The target is a density of 4.27 g/cm³ for TiSi (Cmmm), within 0.01 g/cm³. The setting to vary is the biaxial strain in the (001) plane. Each run uses PBE in GPAW 26.7.0. We can run the calculation at -1.5, 0, +1.5 and +3 %, and at no other setting.

First run: at 0 %, the value is 4.31 g/cm³.

The value so far is too high. We know that stretching a crystal usually lowers its density. The next setting is therefore +3 %. It gives 4.17 g/cm³.

From the last two runs, a straight line gives about +0.9 %. We take +1.5 %, the nearest setting. It returns 4.24 g/cm³.

The settings 0 % and +1.5 % are neighbours. The target 4.27 g/cm³ lies between their results. Neither result is within the tolerance. The closest is +1.5 %, with 4.24 g/cm³. A straight line between the two results reaches the target at about +0.9 %.